What we want is the biaxial strain in the (001) plane at which Cd3Te2S (Cm) has a mean nearest-neighbour distance of 2.6648 Å, give or take 0.0020 Å. To find it, we run PBE calculations in GPAW 26.7.0. Our options for the calculation are -2.4, -1.2, 0, +1.2 and +2.4 %. Any answer has to be one of these.

First we try 0 %, which gives 2.6837 Å.

With the value too high, and given that stretching a crystal usually moves its atoms apart, the next setting to try is -2.4 %. It gives 2.6659 Å.

So we are within the tolerance of the target and can stop here.